Finding the share of Sb replaced by As that gives AlSb (zinc blende) a chosen density

We ask at which share of Sb replaced by As the density of AlSb (zinc blende) reaches 3.903 g/cm³, within 0.020 g/cm³, and answer with PBE calculations in Quantum ESPRESSO. Runs are available at 0, 25, 50, 75 and 100 % and at no other setting, so the answer must be one of these.

At 25 %, our first run yields 4.011 g/cm³.

That is too high, and one run does not show which way to go, so we try 0 %. It gives 4.097 g/cm³.

The last two runs, joined by a straight line, put the target at about 56 %. We take 50 % as the nearest setting and find 3.900 g/cm³.

This hits the target. The answer is 50 %, with 3.900 g/cm³.